WO3 (P6/mmm): finding the share of W replaced by Mo that gives the wanted density

This page records a search for the share of W replaced by Mo that brings the density of WO3 (P6/mmm) to 4.685 g/cm³ (tolerance 0.100 g/cm³), using PET-OMat-S in UPET. I have 0, 33.3, 66.7 and 100 % to choose from when setting up runs, and nothing in between.

The first run, at 100 %, gives 3.942 g/cm³.

The next run uses 66.7 % and gives 4.690 g/cm³. I chose it because the first run, made at the extreme setting, gave a result that was too low, so only settings on one side were left.

That is within the tolerance, so the search ends here.

For exactly 4.685 g/cm³, interpolation between the runs gives about 66.9 %.